### Screening crystals that contain cobalt for a target Debye temperature

Using MACE-MPA-0 in MACE 0.3.16, I calculate the Debye temperature of 15 crystals that contain cobalt one at a time until one reaches 477.83 K within 7.00 K. Earlier calculations provide the mean nearest-neighbour distance for all candidates, as follows.

\begin{tabular}{lr}
\hline
candidate & mean nearest-neighbour distance (Å) \\
\hline
Al3Co (R-3m) & 2.5309 \\
MnCo2Sb (Heusler) & 2.5952 \\
CoNiPt2 (Pmm2) & 2.5503 \\
CoNi2Cu (Pmm2) & 2.4751 \\
CoNiMoSi6 (I4mm) & 2.3406 \\
Co4Rh (I4/mmm) & 2.4936 \\
FeCoPd2 (Cm) & 2.5512 \\
CoPdPt (I4mm) & 2.6306 \\
CoNiB (Ima2) & 2.1167 \\
CdCoNiGe (P4mm) & 2.5321 \\
TaNb2AlCo8 (R3m) & 2.4828 \\
Co3Cu2Ag2Rh (P1) & 2.5247 \\
MnCo5Ni2 (I4/mmm) & 2.5022 \\
TiTa2Co8W (P3m1) & 2.4820 \\
CoRu3Si2Ge2 (Pm) & 2.4315 \\
\hline
\end{tabular}

For crystals that contain cobalt, earlier results link a larger mean nearest-neighbour distance to a lower value of Debye temperature in most cases. I pick candidates with this in mind.

1. My first run is for MnCo2Sb, and the result is 348.72 K.
2. The result is below the target. Next is CoRu3Si2Ge2, with a smaller mean nearest-neighbour distance of 2.4315 Å, which gives 469.17 K.
3. Since this falls short, the next candidate should have a smaller mean nearest-neighbour distance. I choose CoNiMoSi6, at 2.3406 Å, and get 479.54 K.

This crystal meets the target, and I end the search.